The task is to find the strain along [11-20] under uniaxial stress at which the mean nearest-neighbour distance of AlGaO3 (R-3) reaches 1.889 Å, within 0.001 Å, using MACE-MPA-0 calculations in MACE 0.3.16. Runs are possible at -3, -2, -1 and 0 % only, so the answer has to be one of these settings.

At 0 %, the first run yields 1.896 Å.

The value so far is too high. Since stretching a crystal usually moves its atoms apart, the next setting is -1 %, which gives 1.890 Å.

With this value inside the tolerance, the search stops after two runs.